The task is to find the thickness of a film with (110) faces at which ScN (rock salt) has a surface energy of 3.05 J/m². A deviation of 0.01 J/m² is allowed. Each run uses PBEsol in Quantum ESPRESSO 7.5. Only a fixed set of settings is available. These are 4.7, 7.9, 11.1 and 14.2 Å.

The first run is at 14.2 Å. It gives 2.95 J/m². The first run was made at an extreme setting. Its result was too low. That leaves only the settings on one side. The next choice is 11.1 Å, which gives 2.98 J/m². The last step went the right way but not far enough. So we go further, to 7.9 Å. It gives 3.05 J/m². The search ends here. At 7.9 Å the value is 3.05 J/m², which meets the target of 3.05 J/m². It took three runs.